This brief looks among 16 point defects in crystals that contain oxygen for one with a substitution energy of 4.50 eV, with a tolerance of 0.30 eV. Runs use PBEsol in Quantum ESPRESSO, one candidate at a time.

The table below lists the change in volume per atom of every candidate, taken from earlier calculations.

```
candidate,crystal structure,defect,change in volume (%)
Na2TaO3,C2/m,"Cd-doped, cell of 36 atoms",2.394
Li2O,antifluorite,"Pb-doped, cell of 24 atoms",17.977
ScAlO3,R3c,"Mg-doped, cell of 40 atoms",1.844
MgZn3O4,I-42m,"Ni-doped, cell of 32 atoms",-0.177
Nb2O5,Pbam,"N-doped, cell of 28 atoms",5.399
MgZn2O3,P3m1,"Fe-doped, cell of 36 atoms",0.385
Ba2HfTiO6,Fm-3m,"In-doped, cell of 40 atoms",2.500
Sr2ZrHfO6,I4/m,"Y-doped, cell of 30 atoms",-1.017
SiBi12O20,I23,"N-doped, cell of 33 atoms",0.778
YCuO2,R-3m,"Pb-doped, cell of 28 atoms",1.280
TaAlO4,Cmmm,"Hf-doped, cell of 24 atoms",1.251
Mg2ZnO3,P-3m1,"Sb-doped, +1.2% biaxial strain in the (0001) plane, cell of 24 atoms",4.480
BaSrTi2O6,I4mm,"F-doped, cell of 40 atoms",-0.042
CdSnO3,R32,"Sb-doped, cell of 30 atoms",0.945
LaTa3O9,C2/m,"N-doped, cell of 26 atoms",0.795
Li2TaNbO6,R3,"Hg-doped, cell of 40 atoms",3.554
```

For point defects in crystals that contain oxygen, earlier results show change in volume per atom and substitution energy mostly rising together: a larger change in volume per atom usually means a higher substitution energy. I pick candidates accordingly.

I start with Fe-doped MgZn2O3, which gives 1.43 eV.

Since the value falls short, I move to a larger change in volume per atom and choose N-doped Nb2O5 (5.399 %). The result is 4.95 eV.

From a straight line through the two latest results, the target lies near a change in volume per atom of 4.758 %. Sb-doped Mg2ZnO3, with 4.480 %, is closest and gives 7.87 eV.

Sb-doped Mg2ZnO3 moved the result further from the target, so the change in volume per atom alone is not a reliable guide. With the value too high, the next choice is N-doped SiBi12O20, which has a smaller change in volume per atom of 0.778 % and gives 4.65 eV.

This crystal meets the target, which ends the search after four runs.